MgTe (wurtzite): choice of thickness of a film with (10-10) faces for a target band gap

For MgTe (wurtzite), the thickness of a film with (10-10) faces is varied until the band gap comes within 0.02 eV of 2.49 eV. All runs use PBEsol in Quantum ESPRESSO. Only 4, 7.9, 11.9 and 15.8 Å can be used as settings.

At 4 Å, the first result is 2.88 eV. The first run sat at the edge of the available settings. It came out too high. Settings on only one side are left to try. The run with 11.9 Å gives 2.45 eV. Between 4 Å and 11.9 Å the value crosses the target. 7.9 Å is chosen from that interval. The result there is 2.49 eV. This lies close enough to the target of 2.49 eV. The search stops after three runs.